Using r2SCAN in the unnamed plane-wave code, we calculate the formation energy of 14 crystals that contain magnesium one by one until one reaches -0.8493 eV/atom, within 0.0900 eV/atom.

The following table collects the volume per atom of the candidates from earlier calculations.

```
candidate     structure  volume per atom (Å³)
MgSiO3             Imm2                 8.590
Mg2SiSnN4           I-4                12.178
Y3Mg2In           P-3m1                27.041
MgAl2As2           R-3m                21.407
MgZn2PbTe4        P-4m2                34.048
BaMg2Ge2         I4/mmm                24.744
MgTa3             Pm-3n                18.199
Mg3MnZn2O6         P3m1                12.082
MgVO2              C2/m                 9.566
Mg2ZnCdO4          Amm2                13.435
MgZn4HgSe2S4         Cm                22.101
Mg3Zn3SeS5         P3m1                21.650
MgZn4S4O           Imm2                18.017
MgTiPt2          P4/mmm                15.461
```

To choose among the candidates, we use what earlier results for crystals that contain magnesium show: a larger volume per atom mostly comes with a higher formation energy.

1. We begin with Mg3MnZn2O6. Its formation energy comes out as -2.2729 eV/atom.
2. The value is too low. A larger volume per atom should help, so MgZn4HgSe2S4 (22.101 Å³) is next. Its result is -0.9131 eV/atom.

This is close enough to -0.8493 eV/atom, so this crystal is the answer to the search.